# Density as a criterion for choosing among crystals of space group Pm that contain oxygen

The aim is to identify, among 9 crystals of space group Pm that contain oxygen, a crystal with a density within 0.1 g/cm³ of 5.8 g/cm³. The density is obtained with PBEsol in VASP for a single candidate at a time. Known in advance for all candidates is the mean atomic mass, as listed here:

```
candidate	mean atomic mass (u)
Hf2TiPb3O9	78.0
ScAl4Ga2InO12	30.0
Li5In3O4	36.9
KAgH2O2	30.2
CdGeH2O4	31.4
Zn2AlGa2InO8	38.6
Y2Tl2S3O	87.3
Ca2ZrSnO6	38.6
TiTaV2O8	38.2
```

The selection is guided by a trend found earlier for crystals of space group Pm that contain oxygen: those with a higher mean atomic mass tend to have a higher density. Starting with Hf2TiPb3O9, one obtains a density of 9.6 g/cm³. The value lies above the target. The search therefore turns to ScAl4Ga2InO12, whose mean atomic mass of 30.0 u is lower, and obtains 4.7 g/cm³. A higher mean atomic mass is called for, as the last value was too low. For Zn2AlGa2InO8, with a mean atomic mass of 38.6 u, the calculation gives 5.8 g/cm³. This crystal is the one sought, and the search concludes after three runs.